Finding the biaxial strain in the (11-20) plane at which GaN (wurtzite) reaches a set in-plane stress

I want the biaxial strain in the (11-20) plane that brings the in-plane stress of GaN (wurtzite) to -11.185 GPa, within 1.000 GPa, and I find it through PBE calculations in Quantum ESPRESSO. The available settings are -3, -1.5, +1.5 and +3 %. I cannot run the calculation at any other value.

My first run is at +1.5 % and gives 5.413 GPa. So far the result has been too high. More stretching needs more tensile stress, which is why I chose -1.5 % for the next run. The result was -5.435 GPa. From the last two runs, a linear estimate gives roughly -3.1 %. I use -3 %, as close as the settings allow, and get -11.512 GPa. That is within the tolerance, so the search stops here.

The table below lists every run described above, in the order I made them.

<table>
<tr><th>strain (%)</th><th>in-plane stress (GPa)</th></tr>
<tr><td>1.5</td><td>5.413</td></tr>
<tr><td>-1.5</td><td>-5.435</td></tr>
<tr><td>-3</td><td>-11.512</td></tr>
</table>